## Searching crystals of space group Imma for a given formation energy

The target is a formation energy of −3.03 eV/atom, with a tolerance of 0.10 eV/atom, among 13 crystals of space group Imma. Each candidate is calculated separately with SevenNet-0 in SevenNet 0.13.0.

The volume per atom of each candidate is already known from earlier calculations:

| candidate | volume per atom (Å³) |
|---|---|
| MnCo2Sn3 | 18.000 |
| CoNiSi4 | 13.098 |
| LiCuPt | 15.365 |
| MgAl2O4 | 9.576 |
| TiSnS4 | 22.302 |
| SrSnO3 | 13.791 |
| HfMnCo | 14.007 |
| Cd2SiO4 | 12.365 |
| LaLuO3 | 14.858 |
| SrCuPt | 19.530 |
| SrRuO3 | 12.570 |
| HfTaW | 19.346 |
| SrPtRu | 19.915 |

In earlier results for crystals of space group Imma, the volume per atom and the formation energy mostly rise together. A larger volume per atom therefore points to a higher formation energy, and that guides the choice.

The first candidate is SrRuO3, with a formation energy of −1.80 eV/atom.

That is too high, so the next pick has a smaller volume per atom: MgAl2O4, with 9.576 Å³. It gives −2.97 eV/atom.

That result is within the tolerance of the target, so this is the crystal the search was after.